This section follows a search through 8 crystals that contain boron for a mean nearest-neighbour distance of 1.774 Å, with a tolerance of 0.010 Å, where each candidate was calculated in turn with PBEsol+D3(BJ) in GPAW 26.7.0.

For every candidate, the table below gives the mean atomic mass, which was known beforehand.

| candidate | structure | mean atomic mass (u) |
|---|---|---|
| B6Sb | R-3m | 26.7 |
| B6Bi | R-3m | 39.1 |
| B3AsP2 | P3m1 | 28.2 |
| Al2BP3 | P3m1 | 26.3 |
| GaBP2 | R3m | 35.6 |
| B6As | R-3m | 20.0 |
| B6P | R-3m | 13.7 |
| BS | P-3m1 | 21.4 |

Among crystals that contain boron, a higher mean atomic mass has mostly gone along with a larger mean nearest-neighbour distance in earlier results, which served as a guide in this search. For B6Bi, the first candidate, the calculated mean nearest-neighbour distance is 1.808 Å. To bring the value down, the search moves to a lower mean atomic mass and takes GaBP2 (35.6 u), which gives 2.062 Å. With GaBP2, the value moves away from the target rather than toward it, so the mean atomic mass cannot be the whole story. The search therefore continues. Being too high, the result leads to B6As, a candidate with a lower mean atomic mass of 20.0 u. Its calculation gives 1.770 Å. This is the crystal that was sought, and the search ends here.